For Ni2CuSn (F-43m), the task is to find the pressure at which the density equals 9.633 g/cm³ to within 0.020 g/cm³. The runs below are PET-OMat-S calculations done in UPET. The set of allowed settings is limited to 0, 2, 4, 6 and 8 GPa.

The first run, at 0 GPa, gives 9.293 g/cm³.

We know that pressure raises the density. With the current value too low, this points to 4 GPa as the next setting, which gives 9.534 g/cm³.

A linear estimate from the last two runs puts the target near 5.6 GPa. The nearest setting we can use is 6 GPa. It gives 9.645 g/cm³.

This is within the tolerance, so the search ends after three runs.